**Finding the biaxial strain in the (11-20) plane at which Mg2Zn3O5 (R3m) reaches a given density**

For Mg2Zn3O5 (R3m), a density of 4.60 g/cm³ is wanted, with a tolerance of 0.01 g/cm³. The biaxial strain in the (11-20) plane is changed from run to run, and the density is calculated each time with rigid-ion Morse in LAMMPS 22 Jul 2025. Calculations can be run only at the following settings: -2.25, -1.5, -0.75 and 0 %.

To begin with, a calculation is made at 0 %. It gives 4.56 g/cm³. A value that is too low has been obtained. As stretching a crystal usually lowers its density, the next run is made at −0.75 %. This run yields 4.59 g/cm³. This is within the tolerance, so the search is complete.